For SiSn (P3m1), the biaxial strain in the (11-20) plane is sought at which its volume per atom comes to 27.066 Å³, within 0.050 Å³, by means of MACE-MPA-0 calculations performed with MACE. Calculations are available only at -2, -1, 0, +1 and +2 %, so the answer can be given only in terms of these settings.

At 0 %, the initial run produces 27.341 Å³.

The value obtained so far is too high, and since stretching a crystal usually gives it more volume, the next run was placed at -2 %, which gave 26.847 Å³.

A linear estimate based on the last two runs puts the target near -1.1 %. Since the closest setting available is -1 %, the run is made there, with a result of 27.092 Å³.

This lies within the tolerance of the target, and the search therefore ends here.